Target: a density of 3.9 g/cm³, within 0.1 g/cm³. Candidates: 11 crystals of three elements. Method: PBE in VASP, one candidate per run. The candidates and their known mean atomic masses:

```
candidate         structure  mean atomic mass (u)
Sn2TeO2                Cmmm                    79
Mg3Zn7S10                P1                    43
ZrSnO4                P-4m2                    46
Be3PdP3               Pm-3m                    32
TaSi5B2              P6/mmm                    43
CdTeS4               I4/mmm                    61
GaIn2P3              I4/mmm                    65
PrBe3Si                P2/m                    39
MnIrB3     cubic perovskite                    56
Ti2BeH6               Fm-3m                    12
Ge3SbSe              P4/mmm                    84
```

Among crystals of three elements, a higher mean atomic mass has mostly gone with a higher density in earlier results. The search uses this as a guide.

Run 1: Ti2BeH6, with a density of 3.3 g/cm³.

The value is too low. The candidate Be3PdP3 has a higher mean atomic mass, 32 u, and its result is 3.5 g/cm³.

This is too low, so the next candidate has a higher mean atomic mass: PrBe3Si, with 39 u. It gives 3.9 g/cm³.

This crystal is the one sought, and the search stops after three runs.